Using PBEsol in SIESTA 5.4.2, the effective electron mass of 11 crystals of four elements is calculated one candidate at a time until one lies within 0.020 mₑ of 0.927 mₑ.

The minimum direct gap of each candidate, known from earlier calculations, is listed below.

```
candidate           minimum direct gap (eV)
Al2Ga4SbP5 (Pm)                         0.6
Ge2SnCO8 (Cmm2)                         0.7
HfSnPb2O6 (P4mm)                        2.5
Cs2AgBiCl6 (Fm-3m)                      2.7
Zr2HfSiO8 (Amm2)                        3.5
K2CdPbCl6 (P4/mmm)                      2.3
MgSn2Pb3Te6 (C2/m)                      0.6
LiZnInS2 (I-4m2)                        1.4
MgCdHgSe3 (P3m1)                        0.4
La2YScO6 (Amm2)                         3.6
Na2YS2F (Cmmm)                          1.6
```

The choice is guided by earlier results for crystals of four elements, in which a larger minimum direct gap mostly coincides with a larger effective electron mass.

We start with Na2YS2F, which gives 0.397 mₑ.

Being below the target, this calls for a larger minimum direct gap. La2YScO6, at 3.6 eV, gives 0.934 mₑ.

At 0.934 mₑ, the result for La2YScO6 satisfies the target of 0.927 mₑ. In total, two runs were made.